We seek the biaxial strain in the (001) plane at which KLaSn2O6 (P4/mmm) has a volume per atom of 13.818 Å³, within 0.030 Å³. The answer comes from r2SCAN calculations in VASP. We can compute results at 0, +1, +2 and +3 %, and at no other setting.

At 0 %, the first run yields 13.427 Å³.

The value so far is too low. It is known that stretching a crystal usually gives it more volume. The next run therefore used +1 % and gave 13.614 Å³.

By a linear estimate from the last two runs, the target lies near +2.1 %. The closest setting is +2 %. Its result is 13.811 Å³.

This is close enough to the target of 13.818 Å³. The search stops here.